The share of In replaced by Al is varied until the mean nearest-neighbour distance of In4Sb3As (P-43m) equals 2.59 Å to within 0.01 Å. Each run is a calculation with PBEsol in ABINIT. Runs can be carried out at 0, 25, 50, 75 and 100 % only.

The search begins at 100 %, where the result is 2.56 Å. At the extreme setting used first, the computed value is too low. The remaining settings lie on a single side, and 75 % is taken next. It gives 2.59 Å. The target is met at 75 %, where the value is 2.59 Å. This concludes the search after two runs.